Adjusting the thickness of a film with (0001) faces to bring ScInO3 (R-3) to a target surface energy

The task is to find the thickness of a film with (0001) faces for which the surface energy of ScInO3 (R-3) equals 0.988 J/m², allowing 0.004 J/m². Runs are done with SevenNet-l3i5 in SevenNet. We are restricted to 4.8, 9.6, 14.3 and 19.1 Å. Any other setting cannot be run.

First run at 4.8 Å: 1.093 J/m². An end setting was used first and its value is too high. Only one side is left to search, and 14.3 Å comes next, with 0.998 J/m². Moving on in the same direction to 19.1 Å, since the last step fell short, gives 0.989 J/m². This is close enough to 0.988 J/m², so the search ends here, after three runs.

The table below gives every run, in the order carried out.

```
thickness (Å)  surface energy (J/m²)
4.8                            1.093
14.3                           0.998
19.1                           0.989
```